## Finding the pressure at which GaAs (zinc blende) reaches a chosen mean nearest-neighbour distance

The aim here is a mean nearest-neighbour distance of 2.4190 Å for GaAs (zinc blende), accurate to 0.0020 Å, and the setting to vary is the pressure. All runs use PET-OMAD-S in UPET. We should keep in mind that runs can only be made at the following settings: 0, 1, 2 and 3 GPa.

A first run at 0 GPa yields 2.4526 Å. The value so far is too high. Since pressure usually brings the atoms closer together, the next setting should lie on the side this indicates, and so we take 2 GPa, which gives 2.4288 Å. A straight line through the last two runs reaches the target at about 2.8 GPa. The nearest available setting is 3 GPa, and it gives 2.4181 Å. With this the target of 2.4190 Å is reached within the tolerance, and the search ends after three runs.

In order of execution, the runs discussed so far are summarised below.

| pressure (GPa) | mean nearest-neighbour distance (Å) |
|---|---|
| 0 | 2.4526 |
| 2 | 2.4288 |
| 3 | 2.4181 |